The task is to find, among 9 crystals of space group Pna2_1, a crystal whose effective hole mass lies within 0.040 mₑ of 0.239 mₑ. Candidates are calculated one after the other with r2SCAN in VASP 6.6.1. Earlier calculations provide the band gap for every candidate, as listed in the table.

```
candidate  band gap (eV)
LiInSe2              2.2
ZnGeN2               2.3
MgGeP2               1.7
MgGeSb2              0.6
LiGaO2               3.9
MgGeAs2              1.3
ZnSiN2               3.9
MnSiN2               2.5
MgGeN2               3.3
```

Among crystals of space group Pna2_1, a larger band gap has mostly gone with a larger effective hole mass in earlier results, and the search uses this as a guide.

The first result is that of LiGaO2: 1.155 mₑ. With the value too high, a candidate with a smaller band gap follows. MgGeAs2, whose band gap is 1.3 eV, gives 0.242 mₑ. This matches the target of 0.239 mₑ, so the search stops with this crystal.